# Screening lead-doped crystals for a target substitution energy

The task is to find which of 13 lead-doped crystals has a substitution energy of 1.27 eV, within 0.10 eV. The substitution energy is calculated for one candidate at a time with MACE-MPA-0 in MACE 0.3.16.

The table below lists the change in volume per atom of each candidate, taken from earlier calculations.

| candidate | crystal structure | defect | change in volume (%) |
|---|---|---|---|
| AlAs | zinc blende | Pb-doped, cell of 54 atoms | 1.0 |
| CaAl2 | cubic Laves | Pb-doped, cell of 24 atoms | 2.4 |
| Al3GaAs2P2 | Pm | Pb-doped, cell of 32 atoms | 2.1 |
| KY2CuS4 | Cmcm | Pb-doped, cell of 32 atoms | 3.5 |
| Al3InC3 | P-6m2 | Pb-doped, cell of 28 atoms | 0.6 |
| AlGaIn4P6 | Cm | Pb-doped, cell of 48 atoms | 0.6 |
| HfTi2CN2 | I4/mmm | Pb-doped, cell of 30 atoms | 4.0 |
| Li3TlTe3 | Pm-3m | Pb-doped, cell of 56 atoms | 0.2 |
| InGaZnO4 | R3m | Pb-doped, cell of 28 atoms | 4.7 |
| SrYCuSe3 | Cmcm | Pb-doped, cell of 36 atoms | 2.9 |
| Ti3Sn | P6_3/mmc | Pb-doped, cell of 24 atoms | 0.6 |
| Al3Ga3AsP5 | Cm | Pb-doped, cell of 24 atoms | 2.9 |
| PtIrMo6 | Pm-3 | Pb-doped, cell of 32 atoms | 1.3 |

Among lead-doped crystals, a larger change in volume per atom has in earlier results mostly gone with a higher substitution energy, and the choice is made accordingly.

1. Starting with Pb-doped AlAs, the calculated substitution energy is 1.81 eV.
2. With the value too high, the next choice is Pb-doped AlGaIn4P6, whose change in volume per atom of 0.6 % is smaller. The calculation gives 1.33 eV.

The result agrees with the target of 1.27 eV within the tolerance, and this crystal is therefore the one that was sought.